For AlIn3As2P2 (Cm), the biaxial strain in the (001) plane giving a minimum direct gap of 0.573 eV, with a tolerance of 0.005 eV, was searched for. The calculations were carried out at the PBEsol level using VASP. No runs can be carried out except at -2, -1, 0, +1 and +2 %.

Initially, -1 % was used, and 0.582 eV was obtained.

With the value above the target and only one run available, a second point was required. At 0 %, 0.558 eV was obtained.

The target of 0.573 eV is bracketed by the results for -1 % and 0 %, two neighbouring settings, yet it is not met within the tolerance by either. Of the two, -1 % comes closest, with 0.582 eV. If a straight line is drawn between the results, the target is reached at about -0.6 %.